The question is which of 10 crystals of three elements has a minimum direct gap of 4.3 eV, within 0.2 eV. The minimum direct gap is calculated with HSE06@PBE in GPAW 26.7.0, one candidate at a time. For the structures themselves, a prior relaxation with r2SCAN was used.

The table lists the known mean atomic mass for each candidate.

```
candidate,structure,mean atomic mass (u)
SiGe5N8,R-3m,35.9
GeS2O6,P2_1/c,25.9
Ca3SiSe,Imma,45.5
LaCO,C2/m,55.6
InAlN2,I-42d,42.5
CaClF,P6_3/mmc,31.5
AlInO3,R3c,38.0
Ga2SbP,Pmm2,73.0
CsAsCl4,Cmmm,58.3
SiGeO4,Cc,27.5
```

To pick the next candidate, it helps that earlier results for crystals of three elements show the minimum direct gap mostly falling as the mean atomic mass rises: a higher mean atomic mass tends to mean a smaller minimum direct gap.

First up is CaClF, which gives 7.3 eV. Too high. Moving to a higher mean atomic mass, the next candidate is CsAsCl4 at 58.3 u, giving 3.1 eV. From a linear estimate, the target should be near a mean atomic mass of 50.6 u. Among the remaining crystals, LaCO (55.6 u) is closest and gives 4.7 eV. Unfortunately the search came up empty. What I have so far, combined with the rule used to pick candidates, says the wanted mean atomic mass lies between 55.6 u and 58.3 u. None of the untried candidates falls in that range. Closest was LaCO, at 4.7 eV.